To identify which of 15 sheets that contain gallium reaches a minimum direct gap of 1.1 eV within 0.1 eV, the minimum direct gap is calculated candidate by candidate with PBE as implemented in CP2K. The following table lists the candidates together with their mean nearest-neighbour distance, taken from earlier calculations.

```
candidate   mean nearest-neighbour distance (Å)
GaTeCl                                     2.35
Ga4Se3S                                    2.44
NaGaI4                                     2.88
GaIn2Bi3S9                                 2.61
GaP                                        2.27
GaTlTeSe                                   2.71
GaGeBiSe4                                  2.64
GaBCO                                      1.77
GaSnSbSe4                                  2.80
AlGaO3                                     1.84
Ga4N3Cl3                                   1.98
GaIn2Sb3S9                                 2.60
NbGaSe2S2                                  2.41
Ga3P2N                                     2.00
GaClO                                      2.32
```

Earlier results indicate that, within sheets that contain gallium, the minimum direct gap mostly falls as the mean nearest-neighbour distance rises: those with a larger mean nearest-neighbour distance have a smaller minimum direct gap. The search was directed on this basis. For GaIn2Sb3S9, the first crystal calculated, the minimum direct gap comes out as 1.3 eV. This result is too high, so a crystal with a larger mean nearest-neighbour distance is taken next: GaTlTeSe, with a mean nearest-neighbour distance of 2.71 Å. It gives 1.0 eV. The target of 1.1 eV is reached within the tolerance, and the search was completed after two runs with this crystal.